Among 10 crystals of space group I-4m2, one is to be found whose band gap equals 5.167 eV within a tolerance of 0.200 eV. The candidates are calculated one after another, with HISS in the unnamed plane-wave code. The following table gives the known mean atomic mass of every candidate.

| candidate | mean atomic mass (u) |
|---|---|
| BaMgIn3 | 101.2 |
| SiGeSn2O8 | 38.8 |
| BaMgSi3 | 49.2 |
| MgHg4S5 | 98.7 |
| LuScV2O8 | 37.5 |
| MgHg4Se5 | 122.2 |
| MgHg4Te5 | 146.5 |
| Be4CdTe5 | 78.6 |
| Zr2SiGeO8 | 34.3 |
| BaMgGa3 | 74.2 |

The selection is guided by earlier results for crystals of space group I-4m2, in which a higher mean atomic mass mostly accompanies a smaller band gap.

A first calculation is made for Zr2SiGeO8, giving 7.526 eV. This is too high, so a crystal with a higher mean atomic mass is taken next: BaMgGa3, whose mean atomic mass is 74.2 u. It gives 0.000 eV. A straight-line estimate gives a mean atomic mass of approximately 46.8 u for the target. Of the candidates left, BaMgSi3 lies nearest, at 49.2 u, and a value of 0.000 eV is found. As the result is too low, LuScV2O8 is taken next, its mean atomic mass of 37.5 u being lower. The calculation gives 5.206 eV. Since the target of 5.167 eV is met within the tolerance, this crystal is taken as the answer.